This search goes through 15 crystals of four elements until one reaches an effective hole mass of 4.50 mₑ within 0.03 mₑ. Calculations use HSE06 in the unnamed code, one candidate at a time. The geometries used here were relaxed with r2SCAN in a separate step.

Known values of band gap from earlier calculations are collected here for all candidates.

| candidate | band gap (eV) |
|---|---|
| Al4CdAs4Te (R3m) | 1.428 |
| Cd2Ge2Sb3P (C2) | 0.355 |
| Al5AsP3N (R3m) | 0.711 |
| MgSn2Pb3Te6 (C2/m) | 0.906 |
| AlGa2In2Sb5 (I-4m2) | 0.721 |
| CaBiAsO6 (P312) | 3.264 |
| CdAg2SiSe4 (I-42m) | 1.356 |
| Al4CdAs4Se (R3m) | 2.250 |
| AlGaSbP (P3m1) | 0.877 |
| AlGa2In2As5 (I-4m2) | 1.092 |
| Al3SbAsP (P3m1) | 1.115 |
| BeAg2SnSe4 (I-4) | 1.418 |
| Hf2InPt2Sb (I-42d) | 1.181 |
| B3SbAsP (P3m1) | 1.059 |
| GaIn4As2P3 (Imm2) | 0.956 |

For crystals of four elements, earlier results link a larger band gap to a larger effective hole mass in most cases. This trend guides which candidate is tried next.

The search begins with Al4CdAs4Se, whose effective hole mass is 0.30 mₑ.

Since the value is too low, we choose CaBiAsO6, whose band gap is larger at 3.264 eV. The result is 4.49 mₑ.

This is within tolerance: CaBiAsO6 gives 4.49 mₑ for a target of 4.50 mₑ, after two runs.